Using LDA in SIESTA, we compute the minimum direct gap of 13 crystals of space group Cm one by one until a candidate reaches 1.56 eV within 0.07 eV. All calculations use structures that we first relax with r2SCAN. The candidates and their known mean atomic mass are as follows.

| candidate | mean atomic mass (u) |
|---|---|
| Al2B3P2N3 | 19.0 |
| Y2Sc3Al3N8 | 31.6 |
| MgGe2SnN4 | 43.0 |
| Y2Al3BN6 | 29.5 |
| AlGa2InO6 | 37.7 |
| Ge3SnTe4 | 105.9 |
| Cd2SeS | 84.0 |
| Sc3AlGa2N6 | 32.1 |
| B6P5N | 19.5 |
| Al2InBP4 | 37.9 |
| Al2InBN4 | 29.5 |
| MgZn2O3 | 33.8 |
| BaSrP2O6 | 38.3 |

The choice of candidates follows a trend seen in earlier results for crystals of space group Cm. In these, a higher mean atomic mass usually comes with a smaller minimum direct gap.

1. We start with BaSrP2O6 and obtain a minimum direct gap of 0.84 eV.
2. Since the result is too low, the next candidate has a lower mean atomic mass. Al2B3P2N3 (19.0 u) gives 1.53 eV.

Al2B3P2N3 meets the target with 1.53 eV, after two runs.